At which strain along [010] under uniaxial stress does Y4AsClO4 (P2/m) reach a band gap of 1.038 eV, within 0.008 eV? I worked this out with PW91 calculations in FLEUR. Before these calculations, I relaxed the structures with r2SCAN. The setup allows runs at -1, -0.5, 0, +0.5 and +1 %, but not at any other setting.

At 0 %, the first result was 0.958 eV. The value was below the target, so I added a run at -1 % to see the direction. That gave 0.874 eV. From a linear estimate through the last two runs, the target should be at about +0.95 %. At +1 %, the nearest available setting, the result was 1.033 eV. Since that falls inside the tolerance, no further runs were needed. In total it took three runs.